Among 10 crystals that contain lead, we look for a crystal whose band gap equals 1.91 eV within 0.08 eV. Each candidate is calculated in turn with WC in ABINIT 10.8.3. The structures come from a prior relaxation with r2SCAN.

The table collects the mean atomic mass of the candidates, which we know before starting.

```json
[
  {"candidate": "TaPbS2", "structure": "P6_3/mmc", "mean atomic mass (u)": 113},
  {"candidate": "PbTiO3", "structure": "P4mm", "mean atomic mass (u)": 61},
  {"candidate": "Pb6TeSe3S2", "structure": "Cm", "mean atomic mass (u)": 139},
  {"candidate": "KPbCl3", "structure": "cubic perovskite", "mean atomic mass (u)": 71},
  {"candidate": "KPbBr3", "structure": "cubic perovskite", "mean atomic mass (u)": 97},
  {"candidate": "Pb5TeSe2S2", "structure": "I-4m2", "mean atomic mass (u)": 139},
  {"candidate": "MgWPb2O6", "structure": "Fm-3m", "mean atomic mass (u)": 72},
  {"candidate": "GePb7", "structure": "P-43m", "mean atomic mass (u)": 190},
  {"candidate": "HgPbS2", "structure": "P3m1", "mean atomic mass (u)": 118},
  {"candidate": "Pb2TeSe", "structure": "Cm", "mean atomic mass (u)": 155}
]
```

For crystals that contain lead, earlier results link a higher mean atomic mass to a smaller band gap in most cases, which directs the search.

We start with KPbBr3, whose band gap comes out at 1.55 eV. The value falls short of the target, and we choose KPbCl3, whose mean atomic mass is lower at 71 u. It gives 1.95 eV. This crystal is the one sought, and the search ends.